This section follows a search through 16 crystals that contain zinc for a mean nearest-neighbour distance of 2.4291 Å, with a tolerance of 0.0200 Å, where each candidate was calculated in turn with Stillinger-Weber in LAMMPS 22 Jul 2025. The following table gives the known mean atomic mass of each candidate.

```
candidate,mean atomic mass (u)
Zn3HgSe2S2 (Pmm2),77.35
Zn8Te4Se3S (I-4m2),81.40
ZnCd2HgS4 (Pc),77.38
Zn4Te2SeS (Pmm2),78.47
ZnCd2Se3 (I2_12_12_1),87.85
ZnCd2Te2S (P3m1),96.24
ZnCd5Te6 (R3),116.09
Zn2HgS3 (P3m1),71.25
ZnCd3Te2S2 (Cmm2),90.24
Zn4CdS5 (R3m),53.42
ZnCd3TeSe3 (P3m1),95.89
Zn4Hg4Te3SeS4 (P3m1),103.37
ZnHgTeSe (P3m1),118.14
Zn3CdTe2SeS (P3m1),84.35
Zn5CdS6 (R3m),52.64
ZnCd3Te4 (Cm),114.13
```

Earlier results for crystals that contain zinc show that those with a higher mean atomic mass mostly have a larger mean nearest-neighbour distance, and this guided the choice of candidates.

The search begins with ZnHgTeSe, which gives a mean nearest-neighbour distance of 2.5920 Å.

To bring the value down, the search moves to a lower mean atomic mass and takes ZnCd3Te2S2 (90.24 u), which gives 2.5313 Å.

Being too high, the result leads to Zn2HgS3, a candidate with a lower mean atomic mass of 71.25 u. Its calculation gives 2.3755 Å.

Drawing a straight line through the last two points gives a mean atomic mass of roughly 77.78 u for the target, and the nearest remaining candidate, ZnCd2HgS4 (77.38 u), yields 2.4366 Å.

This is the crystal the search was looking for, so no further candidates were examined.